Finding the biaxial strain in the (100) plane that gives RuO4 (C2/c) a chosen density

Runs with rev-vdW-DF2 in VASP are used to find the biaxial strain in the (100) plane that brings the density of RuO4 (C2/c) to 3.664 g/cm³, within 0.008 g/cm³. The choice is limited to -1.5, -0.75, 0, +0.75 and +1.5 %, since runs are possible only there.

Starting at 0 %, the value is 3.582 g/cm³. The value so far is too low. Since stretching a crystal usually lowers its density, the next setting is -1.5 %, which gives 3.663 g/cm³. The result is within the tolerance, and no further run is needed.